### How to find the biaxial strain in the (0001) plane that gives HfSe2 (CdI2 type) a wanted maximum zone-centre phonon frequency without LO shift

Here we search for the biaxial strain in the (0001) plane that gives HfSe2 (CdI2 type) a maximum zone-centre phonon frequency without LO shift of 232 cm⁻¹, with a tolerance of 1 cm⁻¹, by running MACE-MPA-0+D3(BJ) calculations in MACE 0.3.16. Runs are available at -4.5, -3, -1.5 and 0 % and at no other settings.

Starting at -3 %, the calculation returns 226 cm⁻¹.

We are below the target, so we need a second point to see the trend. At -1.5 % we get 220 cm⁻¹.

From a linear estimate through the last two runs we get about -4.5 %, so we run at the nearest available setting, -4.5 %. It gives 232 cm⁻¹.

This lies within the tolerance, so we are done.